Finding a wanted band gap among crystals that contain aluminium

This section looks for a band gap of 1.6 eV among 9 crystals that contain aluminium, with a tolerance of 0.1 eV. Calculations use PBE0 in PySCF and are done one by one. The crystal structures were relaxed beforehand with PBEsol. The candidates and their known mean atomic mass are listed here.

| candidate | mean atomic mass (u) |
|---|---|
| AlIn2As3 (P3m1) | 80.23 |
| ScAlInN3 (P3m1) | 38.13 |
| Al2SbAs (P3m1) | 62.66 |
| ScAl2GaN4 (P3m1) | 28.08 |
| AlIn2Sb3 (P3m1) | 103.65 |
| Al3GaSb2As2 (Amm2) | 68.00 |
| Al3SbP2 (P3m1) | 44.11 |
| AlIn2P3 (P3m1) | 58.26 |
| Al3InAs2P2 (Pm) | 50.94 |

Earlier data on crystals that contain aluminium show a trend. A higher mean atomic mass mostly comes with a smaller band gap.

First candidate: Al3GaSb2As2. Result: 1.8 eV.

Too high. Next is AlIn2As3, whose mean atomic mass is higher at 80.23 u. The result is 1.5 eV.

This meets the target of 1.6 eV. The search ends here.